For Ba2ZrHfP4 (P4mm), the density should reach 5.098 g/cm³, within 0.010 g/cm³. The biaxial strain in the (001) plane needed is found with PET-OMAD-S in UPET. Calculations are available only at -1, 0, +1 and +2 %.

The first result, at 0 %, is 5.030 g/cm³. So far the result is too low, and stretching a crystal usually lowers its density. The search therefore continues with -1 %, giving 5.097 g/cm³. This is within the tolerance, so the search ends after two runs.